We search 12 crystals that contain yttrium for one with a formation energy of -0.47 eV/atom, within 0.10 eV/atom, and calculate the formation energy with PBEsol in GPAW for one candidate at a time. For each candidate, the mean nearest-neighbour distance is already known from earlier calculations:

```
candidate,structure,mean nearest-neighbour distance (Å)
YAlPt,P-62m,2.753
Y2Hf2O7,C2/m,2.015
LuYSi2O7,C2,1.748
Y4As2Se3,P-6m2,2.800
YAlN2,Pmmn,2.124
LiY3TeSeS3,P-6,2.511
Y2Pd2Pb,P4/mbm,2.845
Y4HfSi3O14,R-3m,1.915
RbYCdAs2,Cmc2_1,2.880
YSc2InN4,Cmme,2.255
Y2Re4SiGeC2,Amm2,2.195
YHg,R-3m,3.102
```

Earlier results for crystals that contain yttrium show that those with a larger mean nearest-neighbour distance mostly have a higher formation energy, and this guides the choice.

1. For Y4HfSi3O14, the first candidate, we get -3.30 eV/atom.
2. The last value lies below the target, so the next candidate needs a larger mean nearest-neighbour distance. We choose YHg (3.102 Å), which gives -0.44 eV/atom.

With this result the crystal matches -0.47 eV/atom, and the search stops after two runs.